This brief records a search among 8 crystals that contain tin for a band gap of 0.47 eV (tolerance 0.06 eV). Each candidate is calculated in turn with GPAW 26.7.0 at the PBE level. All calculations start from geometries previously relaxed with PBEsol. The mean atomic mass of each candidate is already known and is listed below.

```
candidate	mean atomic mass (u)
Sr2IrSnO6 (P4/mmm)	58
CaTi2SnO6 (Fm-3m)	35
NiCu4AgSn2 (R3m)	82
Sc2ZnSnO6 (P-6m2)	37
Sn2Pb8Te5Se5 (Cm)	146
Y2AlSi2Sn (C2/m)	63
TiGe2SnO8 (Cmmm)	37
Co7Ag2Sn3 (P3m1)	82
```

The selection is guided by a trend seen in earlier results for crystals that contain tin: those with a higher mean atomic mass tend to have a smaller band gap.

The first result, for NiCu4AgSn2, is 0.00 eV. The last value being too low, Sr2IrSnO6 follows, with a lower mean atomic mass of 58 u. It returns 0.00 eV. The result is too low, so a crystal with a lower mean atomic mass is taken next: CaTi2SnO6, with a mean atomic mass of 35 u. It gives 1.42 eV. Being too high, the last result points to a higher mean atomic mass. Sc2ZnSnO6, with 37 u, is calculated next and gives 0.43 eV. With this result inside the tolerance, the crystal is identified and the search stops.